**Finding the strain along [0001] under uniaxial stress that gives Ru (hcp) the wanted volume per atom**

We want to know at what strain along [0001] under uniaxial stress the volume per atom of Ru (hcp) comes to 13.523 Å³, give or take 0.020 Å³. To find out, we run PET-MAD-S 1.6 in UPET. Calculations are limited to this set: -2, -1, 0, +1 and +2 %.

Our starting point is -2 %, with a result of 13.373 Å³. We know that stretching a crystal usually gives it more volume. With the current value too low, that points towards -1 %, and the run there gives 13.443 Å³. From the last two runs, a linear estimate puts the target at roughly +0.1 %. We run at 0 %, as close as we can get, and obtain 13.516 Å³. This is within the tolerance of the target, so the search stops here.